# Finding the pressure that gives FeB4 (Pnnm) a target density

We look for the pressure at which FeB4 (Pnnm) has a density of 4.560 g/cm³, within 0.009 g/cm³, and run RPBE calculations in Quantum ESPRESSO 7.5 to find it. For this question, the data set offers runs at 0, 2.5, 5, 7.5 and 10 GPa and nowhere else.

The search begins at 7.5 GPa, which gives 4.667 g/cm³. The current value is too high, and pressure raises the density. The search therefore continues with 2.5 GPa, where it finds 4.583 g/cm³. A linear estimate from the last two runs puts the target near 1.1 GPa. We run at 0 GPa, the closest setting available, and obtain 4.540 g/cm³. The search ends without a match. The target of 4.560 g/cm³ lies between the results for the neighbouring settings 0 GPa and 2.5 GPa, yet both miss the tolerance. Of the two, 0 GPa comes closest with 4.540 g/cm³. Linear interpolation puts the target at roughly 1.2 GPa.